**Screening crystals that contain aluminium for a target band gap**

The search covers 11 crystals that contain aluminium. Sought: a band gap of 1.876 eV within 0.200 eV, calculated with PBE in VASP 6.6.1, one candidate per run. The crystal structures were relaxed beforehand with PBEsol.

Each candidate's mean atomic mass is already available:

```
candidate	structure	mean atomic mass (u)
Al2Ga4Sb2PN3	Pm	54.11
Ce2TiAlO6	P4/mmm	45.11
Y3AlO6	R3	38.97
Al2GaInO6	P-6m2	33.45
Al2NiRh	C2/m	53.89
AlInAs2	Pmc2_1	72.91
Y2Al5GaN8	P4/mmm	30.91
La6ZnAlC2	P4/mmm	94.98
TaAl	P4/mmm	103.97
AlGaInAs2P	Cc	65.39
CaHfAl2O6	R32	36.85
```

Earlier results for crystals that contain aluminium show that a higher mean atomic mass mostly goes with a smaller band gap. This guides the choice of the next candidate. Starting with AlInAs2, the band gap comes out as 0.770 eV. Being below the target, this result points to a crystal with a lower mean atomic mass. Al2Ga4Sb2PN3, whose mean atomic mass is 54.11 u, gives 0.000 eV. Contrary to the expected trend, Al2Ga4Sb2PN3 ends up further from the target. The mean atomic mass does not account for everything. A lower mean atomic mass should raise the result. Candidate Al2GaInO6 (33.45 u) gives 2.062 eV. This crystal is the one sought. Search complete.